**The static permittivity of Al2InN3 (Cmc2_1) as a function of share of Al replaced by Ga**

Using PBEsol in the unnamed plane-wave code, we search for the share of Al replaced by Ga that gives Al2InN3 (Cmc2_1) a static permittivity of 10.6, within a tolerance of 0.1. Keep in mind that the runs are limited to 0, 25, 50 and 75 %.

At 75 %, the first result is 11.3.

We started at the edge of the range and landed too high. From here the search can only go one way, so we try 25 %. This gives 10.6. That is within the tolerance, so the search ends here after two runs.